Among 13 crystals that contain lead, one with a minimum direct gap of 0.9 eV within 0.2 eV is sought. Candidates are calculated one after the other with r2SCAN using GPAW 26.7.0. The crystal structures used in these calculations had previously been relaxed with PBEsol. The mean atomic mass of each candidate is already known and is listed in the following table.

| candidate | mean atomic mass (u) |
|---|---|
| Pb2SeS (R-3m) | 131.4 |
| TiSnPb2O6 (Fm-3m) | 67.7 |
| ZnPbS2 (R-3m) | 84.2 |
| PbTe (rock salt) | 167.4 |
| BaHf2PbO6 (Amm2) | 79.8 |
| Pb6SeS5 (P-3m1) | 123.5 |
| Pb2TeS (R-3m) | 143.5 |
| PbZrO3 (Amm2) | 69.3 |
| PbCl2 (fluorite) | 92.7 |
| SrPbSe2 (R-3m) | 113.2 |
| ZrTiPb2O6 (Pmm2) | 64.9 |
| SrTi2PbO6 (I-42m) | 48.7 |
| PbTiO3 (R3m) | 60.6 |

Earlier results for crystals that contain lead show that those with a higher mean atomic mass mostly have a smaller minimum direct gap. This tendency guides the choice of candidates here.

1. As the first candidate, SrPbSe2 is calculated, yielding a minimum direct gap of 1.9 eV.
2. To lower the result, a candidate with a higher mean atomic mass is selected, namely Pb2TeS (143.5 u). It yields 0.7 eV.

With this result, the crystal sought has been found, the target of 0.9 eV having been met after two runs.